### Which of the crystals of space group P4/mmm reaches a chosen mean nearest-neighbour distance

Using RPBE in SIESTA 5.4.2, we calculate the mean nearest-neighbour distance of 11 crystals of space group P4/mmm one after the other until one reaches 2.271 Å within 0.020 Å. Before any calculation, we have the mean atomic mass of every candidate, as follows.

```
candidate	mean atomic mass (u)
Fe2Pd9Pt	105
Ca2GaAuO4	51
RhW	143
Sb	122
FeNiPt2	126
Ca2InAuO4	57
Zr2HfTiN4	58
Al2NiRu	53
HfSiCN	58
HfTiC2	63
Ca2AlAuO4	46
```

The choice of candidates draws on earlier results for crystals of space group P4/mmm: within this group, a larger mean nearest-neighbour distance mostly accompanies a higher mean atomic mass.

For FeNiPt2, our first candidate, the calculation yields 2.693 Å. This result is too high, so we turn to a crystal with a lower mean atomic mass: HfTiC2, whose mean atomic mass is 63 u. It gives 2.265 Å. The crystal therefore satisfies the condition, and the search stops here.